Runs with HSE06 in the unnamed code search for the biaxial strain in the (0001) plane that brings the mean nearest-neighbour distance of Na2CO3 (P6_3/mmc) to 1.669 Å, within 0.001 Å. At -1.5, -1, -0.5 and 0 % a run is possible, and at no other setting.

Starting at 0 % yields 1.680 Å. Current value: too high. It is known that stretching a crystal usually moves its atoms apart. Accordingly, -1 % comes next and gives 1.673 Å. By a linear estimate, the target lies near -1.57 %. The next run uses the nearest setting, -1.5 %, and returns 1.669 Å. This lies within the tolerance. Done in three runs.